This section describes a search among 12 crystals that contain phosphorus for a density of 5.4 g/cm³, allowing 0.1 g/cm³. Candidates are calculated one at a time with PBEsol in Quantum ESPRESSO.

The mean atomic mass of each candidate is already known and is listed in the table below.

```
candidate,mean atomic mass (u)
Ga2InAsP2 (P3m1),65
Al5Sb2As2P (R3m),56
Ga4InP5 (I-4m2),55
GaP (WC type),50
Al4SbP3 (P-43m),40
B4AsP2N (Amm2),24
Hf5P4C (R-3m),103
CdGeP2 (Amm2),62
AlGa7As5P3 (Cm),61
ScAlP2 (P3m1),33
SrMg2P2 (P-3m1),40
In5As4P (I-4m2),90
```

Earlier results for crystals that contain phosphorus show that those with a higher mean atomic mass mostly have a higher density. We use this to guide the choice among the candidates.

The search opens with GaP, which gives 4.9 g/cm³.

We are below the target, so a crystal with a higher mean atomic mass comes next. For Ga4InP5, with 55 u, the value is 4.3 g/cm³.

For Ga4InP5 the value has moved the wrong way, although the mean atomic mass suggested otherwise. This is a reminder that the mean atomic mass is only a rough guide, and the search continues. Since the value is too low, we choose Ga2InAsP2, which has a higher mean atomic mass of 65 u. The calculation yields 4.8 g/cm³.

To raise the value, the next candidate is In5As4P, with a higher mean atomic mass, namely 90 u. Its result is 5.4 g/cm³.

This is close enough to the target of 5.4 g/cm³, so this is the crystal we set out to find.